# Finding the biaxial strain in the (0001) plane that gives AlGaO3 (R32) a chosen mean nearest-neighbour distance

The aim here is to find the biaxial strain in the (0001) plane at which the mean nearest-neighbour distance of AlGaO3 (R32) reaches 1.910 Å, to within 0.001 Å. This was done with calculations using PBEsol in SIESTA. For this part of the report, the only settings that could be modelled were 0, +0.5, +1 and +1.5 %.

I started at 0 %, which gives 1.905 Å. It is known that stretching a crystal usually moves its atoms apart. As the result up to this point was too low, this pointed towards +0.5 %, which gave 1.910 Å. This lies close enough to the target of 1.910 Å, and the search was therefore stopped after two runs.